### Screening crystals that contain vanadium for a given elastic constant C11

This section identifies which of 10 crystals that contain vanadium reaches an elastic constant C11 of 199.93 GPa to within 9.00 GPa. Each candidate is calculated in turn with MACE-MPA-0 in MACE. Earlier calculations give the formation energy for every candidate, as listed in the following table.

| candidate | formation energy (eV/atom) |
|---|---|
| TiVSi2 (P4/mmm) | -0.23 |
| V2CoAu (P4/mmm) | 0.04 |
| TiVGe2 (P4/mmm) | -0.21 |
| ZrV3N4 (Pm-3m) | -1.11 |
| Ta2VN3 (P-6) | -0.92 |
| Ti3V3Si2Ge (P-62m) | -0.57 |
| Hf2VCo (P4/mmm) | -0.14 |
| HfVN2 (P3m1) | -1.41 |
| V2InN (P6_3/mmc) | -0.62 |
| TiVC2 (P4/mmm) | -0.71 |

For crystals that contain vanadium, earlier results indicate that the elastic constant C11 is mostly lower where the formation energy is higher. This trend guides the search.

1. We start with TiVC2, which gives 570.48 GPa.
2. Being above the target, the result calls for a higher formation energy. The next candidate, Hf2VCo at -0.14 eV/atom, gives 199.43 GPa.

This crystal is therefore the one sought, found after two runs.